One candidate at a time, LDA calculations in CP2K give the formation energy of 12 crystals of space group Pmn2_1, with the aim of reaching −0.591 eV/atom within 0.050 eV/atom.

The table below collects the mean nearest-neighbour distance of the candidates, as found in earlier calculations.

| candidate | mean nearest-neighbour distance (Å) |
|---|---|
| GaInS2 | 2.37 |
| ZrTiSi2 | 2.50 |
| CoCuSb6 | 2.61 |
| GaAlP2 | 2.34 |
| GaInSb2 | 2.67 |
| Cd2SeS | 2.54 |
| GaAlN2 | 1.89 |
| GaAlSb2 | 2.63 |
| Ga2AsP | 2.36 |
| CuAg2Sn | 2.79 |
| GaAlAs2 | 2.43 |
| Mg2TeS | 2.53 |

In earlier results for crystals of space group Pmn2_1, a higher formation energy is mostly found together with a larger mean nearest-neighbour distance. This helps in picking the next candidate. The first candidate is ZrTiSi2, and its formation energy comes out as −0.911 eV/atom. With the value too low, a candidate with a larger mean nearest-neighbour distance follows. GaInSb2, whose mean nearest-neighbour distance is 2.67 Å, gives −0.100 eV/atom. A straight line through the last two results puts the target at a mean nearest-neighbour distance of about 2.57 Å. Of the candidates left, Cd2SeS comes nearest (2.54 Å), and it gives −0.597 eV/atom. This matches the target of −0.591 eV/atom, so the search stops with this crystal.